Runs with LDA in GPAW were made to find the thickness of a film with (10-10) faces at which CdTe (wurtzite) had an electron affinity of 3.76 eV, within 0.03 eV. Runs were possible only at the following settings: 3.9, 7.9, 11.8 and 15.7 Å.

At 11.8 Å, the first run gave 4.23 eV. The value was above the target. Since one run gave no direction, a second run followed at 7.9 Å, giving 4.10 eV. The previous step moved in the right direction without reaching the target, so the search continued at 3.9 Å, which gave 3.78 eV. The tolerance was met at this point, and the search ended.